**Finding the share of Ge replaced by Si that gives LiAlGe (half-Heusler) a chosen transverse speed of sound**

Here the transverse speed of sound of LiAlGe (half-Heusler) should come out at 4.38 km/s, within 0.06 km/s. The unknown is the share of Ge replaced by Si. We search for it with PBEsol runs in VASP. The available settings are 0, 25, 50, 75 and 100 %. No others can be run.

The first run is at 25 %. It gives 4.13 km/s. That is too low. A second point is needed to see the trend. At 0 % the value is 3.89 km/s. From the last two runs, a linear estimate gives roughly 51 %. The closest setting we can use is 50 %. There the value is 4.41 km/s. This meets the target of 4.38 km/s. We stop here.

The runs above are summarised in the table that follows, in the order in which they were made.

| share replaced (%) | transverse speed of sound (km/s) |
|---|---|
| 25 | 4.13 |
| 0 | 3.89 |
| 50 | 4.41 |